Problem: find a crystal among 13 point defects in crystals that contain selenium with a change in volume per atom of 1.76 %, within 0.30 %. Method: calculate the change in volume per atom with rev-vdW-DF2 in VASP, candidate by candidate. The table below lists the distance to the site's neighbours of every candidate, taken from earlier calculations.

```
candidate    crystal structure                                            defect  mean distance to neighbours (Å)
ZrHfSe4                  P-3m1  25% Br, +1.5% biaxial strain in the (0001) plane                            2.815
WMoTe2Se2                 P3m1                                           12.5% P                            2.415
Pt3Te2Se4                 P3m1                        Fe-doped, cell of 36 atoms                            2.443
Pt2Se3S                     Pm                        Ga-doped, cell of 24 atoms                            2.561
Pt3Se4S2                  P3m1                        Sb-doped, cell of 36 atoms                            2.659
Pd2Se3S                     Pc                                          8.33% As                            2.500
TaW3Se8                  P-6m2                        Mo-doped, cell of 36 atoms                            2.552
Mo4Te2Se3S3               P3m1                                            25% Sb                            2.642
HfMoTeSe3                 P3m1                         V-doped, cell of 24 atoms                            2.534
Sb4Te3Se3                  P-1                        Sn-doped, cell of 30 atoms                            3.053
W4Te2Se3S3                P3m1                        Bi-doped, cell of 36 atoms                            2.909
Cd3SeS2                  P-3m1                                            25% Bi                            3.165
W2Se3S                    P3m1                         N-doped, cell of 24 atoms                            2.017
```

In point defects in crystals that contain selenium, as earlier results show, the change in volume per atom is mostly larger where the distance to the site's neighbours is larger. This points to which candidate to take.

We begin with N-doped W2Se3S. Its change in volume per atom comes out as -1.61 %. To bring the value up, we pick a crystal whose distance to the site's neighbours is larger: Fe-doped Pt3Te2Se4, at 2.443 Å. The result is -0.95 %. The result is below the target. We therefore turn to a crystal with a larger distance to the site's neighbours, namely Sb-doped Pt3Se4S2 (2.659 Å), and obtain 1.30 %. The value falls short of the target, which points to a crystal with a larger distance to the site's neighbours. ZrHfSe4 with 25% Br has 2.815 Å, and its calculation gives 1.57 %. Its value matches the target of 1.76 % within the tolerance, and the search stops after four runs.